The task is to find the pressure at which AlGa3P4 (Amm2) has a band gap of 2.060 eV, within 0.004 eV. For this, calculations are made with G0W0@PBEsol in VASP 6.6.1. The structures were not relaxed in these calculations. They had already been relaxed with PBEsol. The choice of settings is limited, since a run can be set up only at 0, 1.5, 3, 4.5 and 6 GPa.

First, the calculation is run at 1.5 GPa, giving 2.082 eV.
Since the value is too high and the right direction is not yet known, a second run is made at 0 GPa. This gives 2.101 eV.
The next setting is found with a straight line through the last two runs, which meets the target at about 3.2 GPa. At 3 GPa, the nearest setting available, a value of 2.061 eV is obtained.
The target is therefore met within the tolerance, and the search ends here after three runs.